In this section, 10 crystals that contain cadmium were searched for one with an effective hole mass of 0.32 mₑ to within 0.01 mₑ. The runs were made one after another with r2SCAN in VASP. Previous calculations supplied the band gap of all candidates, which are set out in the following table.

| candidate | band gap (eV) |
|---|---|
| Mg2ZnCd2Hg3Te8 (Cm) | 0.9 |
| Cd4Te3S (Cm) | 0.8 |
| Mg2Zn2Cd4Te5Se3 (Pm) | 1.2 |
| Mg2Cd2Te3S (Pmm2) | 1.6 |
| ZnCd6HgSe8 (P1) | 0.9 |
| Mg2Cd3Hg3S8 (P222) | 1.3 |
| Cs2CdPbBr5Cl (Pmmm) | 1.2 |
| MgCd3Te4 (P-43m) | 1.6 |
| Mg3Zn2Cd3O8 (Pmm2) | 1.5 |
| CdSe (wurtzite) | 1.1 |

For crystals that contain cadmium, earlier work had found that the effective hole mass tended to be larger when the band gap was larger. This served as a guide in choosing candidates. Starting with Mg2Cd3Hg3S8, the calculation gave 0.37 mₑ. Too high a value led to Mg2Zn2Cd4Te5Se3, whose band gap of 1.2 eV was smaller. The calculation gave 0.31 mₑ. With this, the crystal in question had been found, and the search concluded.